**Setting share of Al replaced by Sn for a target lattice parameter a in Al2Cu (I4/mcm)**

The question is at which share of Al replaced by Sn the lattice parameter a of Al2Cu (I4/mcm) reaches 6.32 Å, within 0.04 Å. Calculations with r2SCAN+SOC in the unnamed plane-wave code answer it. Only the settings 0, 25, 50, 75 and 100 % are available for runs.

Starting at 25 % gives a value of 6.13 Å.
The result is too low. A second point is needed to find the direction. At 75 % the value is 6.47 Å.
A straight line through the last two runs reaches the target at about 53 %. The nearest available setting is 50 %. It gives 6.30 Å.
The result matches the target of 6.32 Å within the tolerance. The search stops after three runs.